Minimum direct gap of YNiBi (half-Heusler) as a function of pressure

This section determines the pressure at which the minimum direct gap of YNiBi (half-Heusler) reaches 1.6 eV, within 0.1 eV, using G0W0@PBE calculations in VASP 6.6.1. A relaxation with PBEsol preceded these calculations and supplied the crystal structures. Calculations are available only at the settings 0, 2, 4 and 8 GPa.

The opening run is made at 0 GPa and gives 1.1 eV.

The value from the first run, made at the end of the available range, is too low. The search accordingly moves to the settings that remain on one side, beginning with 2 GPa, which gives 1.3 eV.

By a linear estimate through the last two points, the target lies at about 5.0 GPa. The next run therefore uses 4 GPa and gives 1.4 eV.

Following a straight line through the two latest results leads to about 8.0 GPa. The nearest setting, 8 GPa, produces 1.6 eV.

This is within the tolerance, and the search ends after four runs.